**A target elastic constant C11 among crystals that contain zirconium**

The goal is to find, among 15 crystals that contain zirconium, one with an elastic constant C11 of 512.90 GPa to within 10.00 GPa. We compute the elastic constant C11 candidate by candidate, using PET-OMAD-S in UPET. So we start from what earlier calculations give for the formation energy of each candidate:

```
candidate,structure,formation energy (eV/atom)
Li3Zr2Ir3B,R3m,-0.4085
ZrSiN2,P4/mmm,-0.7687
Zr3HfCN3,Pm-3m,-1.7414
ZrNbC,R3m,-0.5837
ZrTaN2,P-3m1,-1.3493
ZrTiC2,P4/mmm,-0.8341
ZrSnSe4,I-4,-0.5773
ZrPd4Si,P-6,-0.6896
ZrZnCu2Se4,I-4,-0.5928
ZrTe,WC type,-0.9917
Zr4Bi4C,I4/mmm,0.2220
ZrRh3,Cu3Au type,-0.7076
ZrIr3,Cu3Au type,-0.7367
ZrMoCN,R3m,-0.8455
CaZrPN,R3m,-1.3773
```

Here is what guides the choice: among crystals that contain zirconium, a higher formation energy mostly goes with a lower elastic constant C11, going by earlier results.

We start with ZrSiN2, whose elastic constant C11 comes out as 359.83 GPa. The result lies below the target. The next candidate therefore has a lower formation energy, namely ZrTaN2 at -1.3493 eV/atom, and gives 441.06 GPa. Below the target. Next is Zr3HfCN3, whose formation energy is lower at -1.7414 eV/atom, giving 518.41 GPa. That matches 512.90 GPa, so the search ends here after three runs.